The aim was a density of 5.997 g/cm³ for GaN (wurtzite), within 0.006 g/cm³, by adjusting the strain along [1-100] under uniaxial stress. All runs were Stillinger-Weber calculations in LAMMPS. The calculations can only be run at -2, -1, 0, +1 and +2 %.

A first calculation at -1 % came out at 6.081 g/cm³. Because stretching a crystal usually lowers its density, a value that is too high tells you which side of the range to search. I therefore went to 0 % and got 6.054 g/cm³. Going by a straight line through the two most recent runs, the target should lie near +2.1 %. I used the nearest available setting, +2 %, which gave 6.000 g/cm³. That falls within the tolerance, so no further runs were needed.